For AlNi (CsCl type), we look for the strain along [110] under uniaxial stress at which the volume per atom comes to 11.676 Å³, allowing a deviation of 0.010 Å³. Each run uses r2SCAN in the unnamed code. Calculations are available only at the following settings: -2, -1, 0, +1 and +2 %.

We begin at 0 % and obtain 11.732 Å³. Physics tells us that stretching a crystal usually gives it more volume. With the current value too high, the search moves to -1 %, which gives 11.674 Å³. With this result inside the tolerance, the search ends after two runs.